**Finding a crystal with a chosen formation energy among crystals of space group P-3m1**

Out of 12 crystals of space group P-3m1, the goal is one with a formation energy of -0.67 eV/atom, within 0.10 eV/atom. Candidates are calculated one after another with SevenNet-0 in SevenNet 0.13.0. Here are the candidates with their mean atomic mass, which is known beforehand.

| candidate | mean atomic mass (u) |
|---|---|
| La2NbCrGe6 | 86 |
| ZrHf2CN2 | 81 |
| MnPtSe2 | 102 |
| Ba3Ti2TaO9 | 56 |
| Hf2MoN3 | 82 |
| Sr3Hf2TiO9 | 54 |
| YSc2N3 | 37 |
| LaLuSc2O6 | 50 |
| HfV2N3 | 54 |
| SiGeO4 | 27 |
| HfTiN2 | 64 |
| HfMo3N4 | 65 |

A rule of thumb from earlier work on crystals of space group P-3m1: where the mean atomic mass is higher, the formation energy is mostly higher. This guides the choice here.

First up is Ba3Ti2TaO9, with a formation energy of -3.10 eV/atom. Too low. A higher mean atomic mass should help, so MnPtSe2 is next, with a mean atomic mass of 102 u, and it gives -0.25 eV/atom. Fitting a straight line to the last two results gives a mean atomic mass of about 95 u. The remaining candidate closest to that is La2NbCrGe6 (86 u), and it comes out at -0.59 eV/atom. So this crystal is the one, found after three runs.